Which of 16 crystals that contain zinc has a band gap of 0.64 eV, within 0.08 eV? Candidates are run in turn with PBEsol+U in VASP.

Table of mean nearest-neighbour distances for all candidates, taken from earlier calculations:

```
candidate           mean nearest-neighbour distance (Å)
ZnAl2Se4 (I-42m)                                  2.416
ZnPbS2 (P3m1)                                     2.418
Mg2ZnCdO4 (P3m1)                                  1.981
Mg3Zn3SeS5 (P3m1)                                 2.353
MgZnSiGeP4 (I-4)                                  2.312
TiZnSb2S6 (R3)                                    2.407
ZnAlSeN (R3m)                                     2.061
ZnO (wurtzite)                                    1.934
Zn2SiSnO6 (R3)                                    1.865
ZnPbTe2 (P-4m2)                                   2.763
HgZnTe2 (P-4m2)                                   2.679
MgZnSi2Sb2As2 (C2)                                2.475
MgZnRh4O8 (F-43m)                                 1.989
Zn2TeSe (P3m1)                                    2.465
Ba2ZnTeO6 (Fm-3m)                                 2.148
MgZnIr4O8 (F-43m)                                 2.023
```

Among crystals that contain zinc, a larger mean nearest-neighbour distance has mostly gone with a smaller band gap in earlier results, and the search uses this to choose the next candidate.

The first candidate is HgZnTe2. Its band gap comes out as 0.18 eV.

The result is too low. MgZnSi2Sb2As2, with a smaller mean nearest-neighbour distance (2.475 Å), follows and gives 0.39 eV.

A straight line through the last two results puts the target at a mean nearest-neighbour distance of about 2.232 Å. Of the remaining candidates, MgZnSiGeP4 (2.312 Å) is nearest. It gives 1.23 eV.

By a linear estimate the target corresponds to a mean nearest-neighbour distance of about 2.426 Å. The nearest remaining candidate, ZnPbS2 (2.418 Å), gives 0.69 eV.

That matches the target of 0.64 eV, so this crystal is the one sought. The search is complete after four runs.